Selecting from crystals of 5 elements by band gap

Using revPBE in Quantum ESPRESSO 7.5, the band gap is calculated for candidates from 14 crystals of 5 elements in turn until one lies within 0.2 eV of 5.2 eV. The calculations use geometries relaxed earlier with PBEsol. Known values of mean atomic mass for all candidates are listed here.

| candidate | structure | mean atomic mass (u) |
|---|---|---|
| BaAlBO3F2 | P-62c | 33 |
| BaAlPO3F2 | P-62c | 35 |
| NaLiTaNbO6 | C2 | 40 |
| TaNb2Co3SiGe2 | Amm2 | 80 |
| AlGaInAs2P | Pm | 65 |
| Y2Sc4GaInN8 | Pm | 41 |
| ZrHfTiNbO8 | Pmmm | 45 |
| CaLiSiHO4 | P2_1 | 18 |
| CaLiSnHO4 | P2_1 | 29 |
| SrHfTaNbO8 | Cm | 56 |
| SrLi2TaNbS7 | Cmmm | 50 |
| MgGa2In2CdO8 | Cm | 45 |
| NaLiAl2Si4O12 | C2 | 19 |
| Be2Fe2CoNiSi2 | P-4m2 | 38 |

The candidates are crystals of 5 elements. For such crystals of 5 elements, earlier results link a higher mean atomic mass with a smaller band gap in most cases. The choice relies on this link. The search starts with Be2Fe2CoNiSi2, which gives 0.0 eV. Below target. Next is CaLiSiHO4, chosen for its lower mean atomic mass (18 u), with the result 5.3 eV. This crystal meets the target, which ends the search.